### The biaxial strain in the (001) plane that gives AlGa2As2P (I-4m2) a chosen band gap

At which biaxial strain in the (001) plane does the band gap of AlGa2As2P (I-4m2) reach 0.650 eV? A deviation of 0.020 eV is allowed. The runs use PBE in Quantum ESPRESSO. The settings at which a calculation may be performed are restricted to 0, +1, +2 and +3 %.

At +2 %, the first run yields 0.802 eV. The value is above the target. The direction is not yet known. A second run at +1 % gives 0.948 eV.

Draw a straight line through the last two results. It meets the target near +3.0 %. The closest setting is +3 %, which gives 0.660 eV. This result is within the tolerance. In total the search used three runs.